The aim was to find, among 8 crystals that contain sulfur, one whose minimum direct gap is 5.1 eV to within 0.1 eV. I used mBJ in VASP and calculated one candidate at a time. Before the calculations, the crystal structures had been relaxed with r2SCAN.

The known mean atomic mass of the candidates is as follows.

```
candidate          mean atomic mass (u)
LaTa2AlS8 (C2)                     65.4
Pb2SeS (C2/m)                     131.4
Na2BeSnS4 (I-4)                    37.7
MgZn2S3 (R3m)                      41.9
ZnS (NiAs type)                    48.7
CaAlInTe2S2 (C2)                   71.6
Mg6TeSO12 (R-3)                    24.9
HfZnCu2S4 (I-42m)                  62.4
```

For crystals that contain sulfur, earlier results indicate that a higher mean atomic mass mostly goes with a smaller value of minimum direct gap, and I chose the candidates with this in mind.

For the first candidate, Na2BeSnS4, the minimum direct gap is 3.6 eV.

That is too low, so I turned next to a crystal with a lower mean atomic mass: Mg6TeSO12, whose mean atomic mass is 24.9 u. It gives 5.0 eV.

I therefore take this crystal as the answer to the search, after two runs in total.